**Which of the crystals that contain lanthanum has the formation energy we need**

The question was which of these 15 crystals that contain lanthanum reaches a formation energy of -3.359 eV/atom, give or take 0.100 eV/atom. I worked through them one by one with MACE-MPA-0 in MACE. For each candidate, the mean nearest-neighbour distance is known from calculations done before:

```
candidate  structure  mean nearest-neighbour distance (Å)
LaScO3        P2_1/m                               2.1044
LaNi2Pd3        Cmmm                               2.6603
LaIr5         P6/mmm                               2.7429
LaYBr3Cl3        P-6                               2.9348
LaCuAg         P-6m2                               2.8665
Sr2LaZrO6      Fm-3m                               2.3185
La2BiO2       I4/mmm                               2.6365
LaYO3            R3c                               2.2838
La2ZnSnO6        R-3                               2.1404
LaSc2TiO6        R32                               2.0259
NaLaTi2O6       Imm2                               2.0344
LaLuAl2O6       Imm2                               1.9904
LaTiO3          P3m1                               2.1373
LaTi2BiO6        R32                               2.1115
LaAl4Co         Pmma                               2.5593
```

I chose with one rule in mind: for crystals that contain lanthanum, earlier results show the mean nearest-neighbour distance and the formation energy mostly rise together, so a larger mean nearest-neighbour distance points to a higher formation energy. First up was LaTiO3, at -3.050 eV/atom. That was too high. I tried NaLaTi2O6 next, with a mean nearest-neighbour distance of 2.0344 Å, which is smaller, and found -3.183 eV/atom. Too high. Next I took LaLuAl2O6, whose mean nearest-neighbour distance is smaller (1.9904 Å), and got -3.449 eV/atom. So this is the crystal I was looking for, and I stopped after three runs.